Using VASP with rev-vdW-DF2, we change the strain along [010] under uniaxial stress for Ge2Sn2TeSe3 (Pm) until its volume per atom lies within 0.01 Å³ of 26.94 Å³. Runs can be done only at -0.8, 0, +0.8 and +1.6 %.

Starting point: 0 %, giving 26.88 Å³.

So far the result is too low, and stretching a crystal usually gives it more volume. The search therefore moves to +1.6 % and obtains 27.00 Å³.

A linear estimate based on the last two runs gives about +0.80 %. The closest setting available is +0.8 %, with 26.94 Å³.

That meets the target 26.94 Å³ within the tolerance. Search complete after three runs.